At which pressure does the longitudinal speed of sound of CaS (rock salt) come to 6.521 km/s, within 0.020 km/s? The question is addressed by calculations with PBE, carried out in Quantum ESPRESSO 7.5. Calculations are available only at 0, 1, 2, 3 and 4 GPa, so the question can be answered only for these settings.

The first run, at 1 GPa, gives 6.651 km/s. Too high a value after one run leaves the direction open, so 3 GPa is tried next and gives 6.873 km/s.

The last two runs, joined by a straight line, point to roughly -0.2 GPa. Since 0 GPa is the nearest setting available, it is calculated next and gives 6.529 km/s. This lies within the tolerance, and the search ends.